Screening crystals that contain niobium for a given transverse speed of sound

The aim is to find, among 11 crystals that contain niobium, a crystal with a transverse speed of sound of 4.47 km/s, to within 0.10 km/s. Each candidate is calculated in turn with PET-OMat-S in UPET. I start from the mean nearest-neighbour distances of the candidates, which earlier calculations provide:

| candidate | structure | mean nearest-neighbour distance (Å) |
|---|---|---|
| NbVZnCdO7 | P1 | 1.8497 |
| TaNbMo2 | C2/m | 2.7741 |
| NbCr3C4 | Pmmm | 2.0522 |
| Zr2HfNbSi4 | Pm | 2.5753 |
| NbCu3Se4 | I-42m | 2.4316 |
| NbRuN2 | P2/m | 2.1215 |
| Ta3NbW4 | Pmmm | 2.7864 |
| Ta2NbGe3 | P-3m1 | 2.6323 |
| Ti4Nb4Si5Ge3 | Pm | 2.6084 |
| Hf2TiNbSi4 | Pmmm | 2.6275 |
| Nb2N3 | P-3m1 | 1.8642 |

Earlier results for crystals that contain niobium show that those with a larger mean nearest-neighbour distance mostly have a lower transverse speed of sound. I use this to guide the choice. My first run is for Ta3NbW4. The transverse speed of sound is 2.05 km/s. The result is below the target. Next is NbCr3C4, whose mean nearest-neighbour distance is smaller at 2.0522 Å. It gives 4.53 km/s. The result is close enough to 4.47 km/s. I take this crystal as the answer.